Task: among 13 crystals that contain fluorine, find one with a maximum zone-centre phonon frequency without LO shift of 297.84 cm⁻¹, within 10.00 cm⁻¹. I compute one candidate at a time, using PBEsol in Quantum ESPRESSO 7.5. Earlier calculations give the volume per atom of each candidate:

\begin{tabular}{lrr}
\hline
candidate & structure & volume per atom (Å³) \\
\hline
SrCaF4 & R-3m & 14.6 \\
K2NaAlF6 & Fm-3m & 13.4 \\
CsPbF3 & cubic perovskite & 22.2 \\
CdF2 & fluorite & 13.0 \\
Li2TiF6 & P4\_2/mnm & 10.6 \\
Na2ScAgF6 & Fm-3m & 16.2 \\
BaCuSF & P4/nmm & 18.4 \\
Cd2HgF6 & Immm & 13.5 \\
Rb2PtF6 & Fm-3m & 17.6 \\
LiTlGeF6 & F-43m & 14.3 \\
PbF2 & Pnma & 15.7 \\
CsBr2F & P4/mmm & 32.4 \\
CaF2 & fluorite & 13.3 \\
\hline
\end{tabular}

For crystals that contain fluorine, I know from earlier results that the maximum zone-centre phonon frequency without LO shift is mostly lower when the volume per atom is larger. I pick candidates accordingly.

The first calculation, for Cd2HgF6, gives 371.48 cm⁻¹. The result is above the target, so the next pick has a larger volume per atom. That is Na2ScAgF6, with 16.2 Å³, and it gives 556.77 cm⁻¹. The result for Na2ScAgF6 moved away from the target, against the rule of thumb. So the volume per atom is not all that counts. I continue. With the value above the target, CsPbF3 is tried next for its larger volume per atom of 22.2 Å³. The result is 172.74 cm⁻¹. A linear estimate gives a volume per atom of about 20.2 Å³. Among the remaining candidates, BaCuSF is closest with 18.4 Å³. It gives 299.45 cm⁻¹. This crystal meets the target. Done after four runs.